### Finding the wanted transverse speed of sound among crystals that contain hafnium

This exercise looks for a transverse speed of sound of 2.88 km/s, within 0.09 km/s, among 10 crystals that contain hafnium. Candidates are run one after the other with PBEsol in VASP. The table below lists the volume per atom of each candidate from earlier calculations.

```
candidate    structure  volume per atom (Å³)
Y4Hf3TiO14        R-3m                12.435
HfSiC2          P6_3mc                12.977
SrHfAl2O6       P4/mmm                 9.917
MgHf2B6           R-3m                 9.693
RbScHf2O6       P4/mmm                14.685
HfGeO4          I4_1md                10.952
HfNbB4            Pmmm                 9.394
Hf3TiNi4Sn4      P-43m                17.973
NaLaHf2O6       P4/mmm                13.413
HfTi3Ni4Sn4      P-43m                17.242
```

For crystals that contain hafnium, earlier results link a larger volume per atom to a lower transverse speed of sound in most cases. The choice of candidates follows this rule.

1. First we calculate RbScHf2O6: the transverse speed of sound is 3.51 km/s.
2. The result exceeds the target. We pick a crystal with a larger volume per atom, HfTi3Ni4Sn4 at 17.242 Å³, and obtain 3.03 km/s.
3. Since the value is above the target, the next choice is Hf3TiNi4Sn4, whose volume per atom is larger at 17.973 Å³. The result is 2.86 km/s.

With this result the target of 2.88 km/s is met, and the search among the crystals is complete.